The search is for a crystal among 14 films with (010) faces that contain oxygen whose electron affinity is 2.8 eV, within 0.1 eV. Candidates are calculated one at a time with PBE in VASP. For each candidate the band gap is already known from earlier work of this kind and appears in the table that follows.

| candidate | crystal structure | film | band gap (eV) |
|---|---|---|---|
| Sr2ZnWO6(010) | P2_1/c | 5.7 Å | 3.0 |
| SiGeN2O(010) | Cm | 9.0 Å | 1.7 |
| YNbO4(010) | C2/c | 11.1 Å | 3.4 |
| Li2TaNbO6(010) | Amm2 | 10.0 Å | 3.0 |
| La2LuYO6(010) | Cm | 7.6 Å | 2.8 |
| LaInCu2O4(010) | C2/m | 3.6 Å | 1.6 |
| TaNbO5(010) | Cm | 3.9 Å | 2.7 |
| Si2SeC2O7(010) | – | 8 Å, Se at the surface | 2.3 |
| NaNO2(010) | Imm2 | 8.2 Å | 1.8 |
| La2MgTiO6(010) | P2_1/c | 8.5 Å | 3.0 |
| TiGeO4(010) | Cmmm | 6.5 Å | 1.8 |
| MgZn3O4(010) | Cm | 4.9 Å | 1.9 |
| BiSbO4(010) | Cmmm | 11.2 Å | 0.8 |
| LiPbIO(010) | C2/m | 6.1 Å | 2.9 |

Since earlier results for films with (010) faces that contain oxygen mostly pair a larger band gap with a smaller electron affinity, the candidates are chosen accordingly.

For SiGeN2O(010), the first candidate, the calculated electron affinity is 4.8 eV. The value exceeds the target, so the search moves to a larger band gap, taking Sr2ZnWO6(010) (3.0 eV). Its result is 2.2 eV. A linear estimate from the last two results places the target near a band gap of 2.7 eV. The closest remaining candidate is TaNbO5(010), at 2.7 eV, which yields 4.0 eV. A straight line through the last two results suggests a band gap near 2.9 eV. LiPbIO(010), at 2.9 eV, is the nearest remaining candidate and yields 2.8 eV. With this result the search is complete after four runs, and this crystal is the one sought.